The question is which pressure brings the minimum direct gap of NaN3 (R-3m) to 6.41 eV, within 0.02 eV. It is answered by PBE0@PBE calculations carried out with GPAW. The crystal structures had been relaxed with r2SCAN before these calculations. Runs are available at 0, 2.5, 5, 7.5 and 10 GPa and at no intermediate or further settings.

The first run, at 10 GPa, gives 6.22 eV. The first run used a setting at one end of the available range, and the result was too low. Only settings on one side are therefore left, and 7.5 GPa was run next. It gave 6.32 eV. A linear estimate from the last two results gives about 5.3 GPa. The closest setting that can be used is 5 GPa, and it gives 6.40 eV. Since this is close enough to 6.41 eV, the search is complete.